We seek the biaxial strain in the (001) plane at which TiO2 (P4_2/mnm) has a band gap of 1.753 eV, to within 0.005 eV, and determine it with PBE calculations in CP2K. Calculations are available only at the following settings: -1.2, 0, +1.2 and +2.4 %.

A first calculation at 0 % yields 1.770 eV. That lies above the target, but from one point we cannot yet tell the direction. A second run at +1.2 % gives 1.808 eV. The step was in the wrong direction. A run on the other side, at -1.2 %, gives 1.751 eV. The result meets the target of 1.753 eV within the tolerance, which ends the search after three runs. Exactly 1.753 eV would lie, by interpolation between the runs, at about -1.07 %.